It is asked which of 13 crystals of space group P1 has a band gap of 1.647 eV, within 0.100 eV. The band gap is calculated with PBEsol in GPAW for one candidate at a time.

From earlier calculations, the mean nearest-neighbour distance is known for each of the candidates. The table below gives these values.

```
candidate,mean nearest-neighbour distance (Å)
Be2SiGeAsP3,2.20
Ge2SnS2O4,1.89
Al3InB2N6,1.71
GaAlAs2,2.46
Te5Se,2.80
Si3SnSe4S4,2.21
CdGeAsP,2.41
SiGeSnO6,1.72
GaCuHg2Se3S,2.40
AuPtGe7Sn,2.62
Na8TiSiO8,2.00
ZnCu2GeTe2Se2,2.44
Ru3OsGeSn3,2.56
```

Earlier results for crystals of space group P1 show that those with a larger mean nearest-neighbour distance mostly have a smaller band gap. This is used to guide the choice of candidates.

1. For the first candidate, ZnCu2GeTe2Se2, the calculation gives 0.000 eV.
2. Since the value falls short of the target, a candidate with a smaller mean nearest-neighbour distance is chosen, namely Na8TiSiO8 (2.00 Å). The calculation yields 3.236 eV.
3. If the last two results are joined by a straight line, the target corresponds to a mean nearest-neighbour distance of about 2.22 Å. Among the remaining crystals, Si3SnSe4S4, at 2.21 Å, lies nearest. It yields 1.681 eV.

This crystal meets the target of 1.647 eV within the tolerance and is thus the one that was sought. The search required three runs.